Search over pressure for a chosen volume per atom of Ta2HgMo (Heusler)

This search sought the pressure giving Ta2HgMo (Heusler) a volume per atom of 17.76 Å³, within 0.05 Å³. All runs used PET-OMat-S with UPET. Runs were possible only at 0, 4, 8 and 12 GPa.

The first run, at 0 GPa, gave 18.10 Å³.
The last value came out too high. As pressure lowers the volume per atom, the appropriate side was clear, and 4 GPa produced 17.74 Å³.
The tolerance was met at this point, and the search for 17.76 Å³ was complete.
Interpolated between runs, the setting for exactly 17.76 Å³ was about 3.78 GPa.